## Biaxial strain in the (0001) plane required for a target effective hole mass in MgZnO2 (P3m1)

Calculations with LDA in VASP determine the biaxial strain in the (0001) plane at which MgZnO2 (P3m1) has an effective hole mass of 0.979 mₑ, to within 0.002 mₑ. The available settings are limited to -3, -1.5, 0, +1.5 and +3 %.

Run 1 at 0 % yields 1.006 mₑ.

Above target, direction not yet known. A second run at -3 % yields 0.980 mₑ.

The target was 0.979 mₑ. This result is within tolerance, and the search stops here.